# Finding a crystal with a chosen ionisation energy among single layers

The question is which of 11 single layers has an ionisation energy of 6.478 eV, to within 0.070 eV. To answer it, we calculate the ionisation energy candidate by candidate, using PBE in PySCF 2.15.1.

The table below lists the band gap for each candidate, taken from earlier calculations.

| candidate | band gap (eV) |
|---|---|
| Hf6TeSe10S | 0.6 |
| BiSbTe3 | 0.7 |
| HfS2 | 1.4 |
| GeSn3Br2N2 | 0.8 |
| In2TeS | 1.3 |
| BiSb3Se6 | 0.6 |
| InS | 1.7 |
| Ge2BrN | 1.1 |
| Bi2Te3 | 0.8 |
| Hf3SeS5 | 1.2 |
| Bi2Se3 | 0.8 |

Earlier results tell us something useful about single layers: when the band gap is larger, the ionisation energy is mostly higher as well. This guides which candidate we pick. First we calculate GeSn3Br2N2 and get an ionisation energy of 5.603 eV. The value is below the target. We move to a larger band gap and pick Hf3SeS5, with 1.2 eV, which gives 6.405 eV. Since the result is too low, the next candidate should have a larger band gap. We take In2TeS (1.3 eV) and get 5.763 eV. The value for In2TeS went the wrong way, even though its band gap suggested otherwise. So the band gap is not all that counts, and we continue. We are below the target, which points to a larger band gap. The next candidate is InS, with a band gap of 1.7 eV, and it gives 6.478 eV. This is the one we were after, with the target of 6.478 eV met, and the search ends after four runs.